**Finding the share of Se replaced by Te for a target band gap in MgSe (rock salt)**

We look for the share of Se replaced by Te at which MgSe (rock salt) has a band gap of 2.650 eV. A deviation of up to 0.090 eV is accepted. The calculations use G0W0@r2SCAN in VASP 6.6.1. The geometries come from an earlier relaxation with r2SCAN, a separate method. Calculations are available only at 0, 25, 50, 75 and 100 %.

At 0 %, the first run gives 3.315 eV. With the starting setting at the edge of what is available and its result above the target, the search can only proceed in one direction. It moves to 50 %, where the calculation returns 1.921 eV.

By a linear estimate, the target lies at about 24 %. We take the nearest available setting, 25 %. The result is 2.599 eV. The result falls inside the tolerance. The search is complete.